The aim is to find which of 11 crystals that contain oxygen has a maximum zone-centre phonon frequency without LO shift of 1102 cm⁻¹ to within 20 cm⁻¹. Candidates are taken one at a time and calculated with MACE-MPA-0 in MACE.

From earlier calculations, the mean nearest-neighbour distance of each candidate is already known. The values are listed below.

| candidate | mean nearest-neighbour distance (Å) |
|---|---|
| ZrSi2O6 (C2/c) | 1.6774 |
| ZrNbGe2O6 (Amm2) | 1.9570 |
| HfGeO4 (F-43m) | 1.7788 |
| RbGaSiO4 (P6_3) | 1.8754 |
| Na12In2CuAgO8 (Amm2) | 2.1826 |
| NbO2 (P4_2/mnm) | 2.0244 |
| NaNdZr2O6 (Fm-3m) | 2.2471 |
| Y2AgO4 (I4/mmm) | 2.1931 |
| WSi3O8 (C2) | 1.6524 |
| Ba3SrBr4O2 (Cm) | 2.7816 |
| TiNbO4 (Pc) | 2.0056 |

In crystals that contain oxygen, as earlier results show, the maximum zone-centre phonon frequency without LO shift mostly decreases as the mean nearest-neighbour distance becomes larger. This served as our guide in the search. We start with NbO2, which gives 534 cm⁻¹. The last result falls short, so we go to WSi3O8, where the mean nearest-neighbour distance is smaller (1.6524 Å). The calculation gives 1114 cm⁻¹. This is the crystal we were looking for, so the search ends here.